Which of the 14 crystals that contain indium reaches a Debye temperature of 146 K, within 10 K? The candidates are calculated in turn with PBEsol, using Quantum ESPRESSO 7.5.

The following table gives the volume per atom of the candidates, as obtained in earlier calculations.

```
candidate	volume per atom (Å³)
GaInS2 (Pmn2_1)	21.3
AlGa3In2N6 (P31m)	12.4
Ga2InN3 (I-4m2)	12.7
ZrInNi2 (Heusler)	15.1
Al2InAs2N (I-4m2)	19.0
Al2Ga3InN6 (P-4m2)	11.7
Al3In2As3P2 (R3m)	23.8
InBr (Cmcm)	30.3
Sc2InN3 (P-3m1)	11.6
AlInAsP (P3m1)	24.1
LiInSe2 (R-3m)	21.1
Ga2InCuO4 (P-6m2)	11.8
In2BP3 (Imm2)	19.8
In3BP4 (P-43m)	21.1
```

Earlier results for crystals that contain indium show that those with a larger volume per atom mostly have a lower Debye temperature. This guides the choice of the next candidate. Starting with LiInSe2, the Debye temperature is found to be 279 K. Since the value lies above the target, AlInAsP follows, with its larger volume per atom of 24.1 Å³. It yields 326 K. For AlInAsP, the value moved away from the target, contrary to the rule of thumb. Evidently the volume per atom does not decide the outcome alone, and the search goes on. Since the value lies above the target, InBr follows, with its larger volume per atom of 30.3 Å³. It yields 144 K. With this value the target of 146 K is met within the tolerance, and this crystal is taken as the one sought.